Which of these 11 crystals that contain molybdenum has a maximum zone-centre phonon frequency without LO shift of 266.4 cm⁻¹, give or take 10.0 cm⁻¹? We work through them one by one with PBE runs in VASP. From earlier calculations we already know the mean nearest-neighbour distance for every candidate. Here they are:

| candidate | structure | mean nearest-neighbour distance (Å) |
|---|---|---|
| TaW2Mo | P2/m | 2.757 |
| Nb2WMo2 | I4/mmm | 2.769 |
| AlNiWMo | F-43m | 2.657 |
| Cs2NaMoF6 | Fm-3m | 2.338 |
| TiMoP2 | Imm2 | 2.466 |
| Al2Mo | antifluorite | 2.636 |
| WMoN2 | Pmm2 | 2.179 |
| IrMoSi | half-Heusler | 2.536 |
| AlNi2Mo | Heusler | 2.558 |
| KLaMgMoO6 | F-43m | 2.112 |
| TaMo3 | Cu3Au type | 2.871 |

In earlier results for crystals that contain molybdenum, those with a larger mean nearest-neighbour distance mostly showed a lower maximum zone-centre phonon frequency without LO shift. So we lean on the mean nearest-neighbour distance when choosing.

Cs2NaMoF6 goes first and gives 484.6 cm⁻¹. Too high, so we chose Al2Mo, with a larger mean nearest-neighbour distance of 2.636 Å. It gives 270.6 cm⁻¹. This one fits 266.4 cm⁻¹ within the tolerance, so the search ends here after two runs.